Calculations with PBEsol in VASP 6.6.1 are used to determine the share of Y replaced by Sc at which the volume per atom of YPtSb (half-Heusler) comes to 22.600 Å³, within a tolerance of 0.100 Å³. In answering it, we can draw only on calculations at 0, 25, 50, 75 and 100 %, the settings at which runs are possible.

The search opens with a run at 50 %, and the result is 22.093 Å³. Because the value falls short of the target and one point alone does not reveal the trend, we add a run at 100 %, which yields 20.966 Å³. If the last two results are joined by a straight line, the target falls at about 28 %. The closest setting on offer is 25 %, which gives 22.647 Å³. With this result inside the tolerance, the search stops, having taken three runs in total.